Calculations with SevenNet-l3i5, run in SevenNet, are made one candidate at a time to find which of 14 crystals of two elements reaches a density of 16.948 g/cm³, within 0.400 g/cm³.

For every candidate, the mean atomic mass is known in advance and given below.

| candidate | structure | mean atomic mass (u) |
|---|---|---|
| CuF | wurtzite | 41.3 |
| PtW2 | fluorite | 187.6 |
| TaMo3 | P4/mmm | 117.2 |
| Ti3Se4 | P6_3/m | 65.6 |
| VN | P4/nmm | 32.5 |
| Li5Bi | R32 | 40.6 |
| Co2Ir | Immm | 103.4 |
| ZnAu | NiAs type | 131.2 |
| GdP | rock salt | 94.1 |
| CoMo3 | Immm | 86.7 |
| Si9Ge | I-4m2 | 32.5 |
| Nb2W3 | R-3m | 147.5 |
| AlRu | WC type | 64.0 |
| TiW | Cmmm | 115.9 |

Earlier results for crystals of two elements show that those with a higher mean atomic mass mostly have a higher density. This guides the choice of candidates. The search begins with GdP. Its density is 6.654 g/cm³. Since the value is too low, we turn to PtW2, with a higher mean atomic mass of 187.6 u. The result is 16.691 g/cm³. That matches the target of 16.948 g/cm³, so this is the crystal that was sought.